For Ca5As3H (P6_3/mcm), the aim is a mean nearest-neighbour distance of 2.811 Å, within 0.003 Å, and the quantity to be varied is the biaxial strain in the (0001) plane. The calculations were carried out at the PBEsol level in GPAW. Calculations are, however, available only at -2, -1, 0, +1 and +2 %, so the answer must be drawn from these settings alone.

Starting at -1 %, one obtains 2.796 Å. It is known that stretching a crystal usually moves its atoms apart. As the result obtained so far is too low, the search moves accordingly to +1 %, where the value is 2.830 Å. On a linear estimate, the target should be met at approximately -0.1 %. The closest setting on offer is 0 %, and there the result is 2.813 Å. This agrees with the target of 2.811 Å to within the tolerance, and the search ends after three runs.